Using VASP with PBEsol, runs at several values of the biaxial strain in the (110) plane are made until the mean nearest-neighbour distance of NaInO (P4/mmm) is within 0.001 Å of 2.285 Å. Runs are available only at the following settings: 0, +0.75, +1.5 and +2.25 %.

The first calculation is done at 0 % and comes out at 2.270 Å. Going to +1.5 % is the natural next step, because the value is too low and stretching a crystal usually moves its atoms apart. The run at +1.5 % gives 2.286 Å. That is within the tolerance of the target, so the search ends after two runs in total. To hit 2.285 Å exactly, interpolation between the runs gives a setting of about +1.406 %.